In this example we want to find the biaxial strain in the (010) plane at which the volume per atom of YInN2 (Cm) comes to 13.646 Å³, within 0.040 Å³. We answer this with calculations using PBEsol in VASP. Only 0, +1.2, +2.4 and +3.6 % are available as settings for the runs, and any answer must be chosen from among them.

At +3.6 %, the starting point of the search, the result is 14.137 Å³. Because the current value is too high, we need to push it the other way. Here a basic physical fact helps: stretching a crystal usually gives it more volume. Following it, we choose +2.4 % and obtain 13.892 Å³. A straight line through the last two runs reaches the target at about +1.2 %. The nearest setting available is +1.2 %, and it gives 13.655 Å³. The result lies within the tolerance, which means the search is finished. Reaching 13.646 Å³ took three runs.